The 12 crystals of space group P3m1 considered here are calculated one at a time with GFN1-xTB in tblite, until one gives a maximum zone-centre phonon frequency without LO shift of 233 cm⁻¹ within 30 cm⁻¹. For all candidates the mean atomic mass is available in advance:

```
candidate    mean atomic mass (u)
Si5Ge3C4                       34
SiGeSn2                        85
Si5GeC6                        24
Ga3SbAs4                       79
Ge2Sn9C                       102
Ga5InSbAs5                     80
AlB3PN3                        17
SiGe3                          61
HfSi3C4                        39
Al2Ga6SbAs7                    70
AlGaAsP3                       44
Ga6As5N                        67
```

Within crystals of space group P3m1, earlier work shows that a lower maximum zone-centre phonon frequency without LO shift is mostly found together with a higher mean atomic mass, and candidates are chosen accordingly. SiGe3 is taken first. Its maximum zone-centre phonon frequency without LO shift is 323 cm⁻¹. The result exceeds the target. The next candidate is therefore Al2Ga6SbAs7, whose mean atomic mass is higher at 70 u, and it yields 336 cm⁻¹. The value for Al2Ga6SbAs7 departs from the target rather than approaching it, so the mean atomic mass is only a partial guide. With the result above the target, Ga5InSbAs5 follows, having a mean atomic mass of 80 u, which is higher. Its result is 256 cm⁻¹. As the value meets the target of 233 cm⁻¹ within the tolerance, the search ends with this crystal.